Which biaxial strain in the (0001) plane gives ZnTe (wurtzite) a volume per atom of 27.955 Å³, to within 0.100 Å³? This is determined by calculations with PET-MAD-S 1.6 in UPET 0.3.1. The choice of setting is restricted to -1.5, 0, +1.5 and +3 %.

The search begins at 0 %, which gives 28.521 Å³. Stretching a crystal usually gives it more volume. With the value too high, -1.5 % is the next setting, and it yields 27.890 Å³. This matches the target within tolerance. Two runs in total. By interpolation, the setting for exactly 27.955 Å³ is about -1.35 %.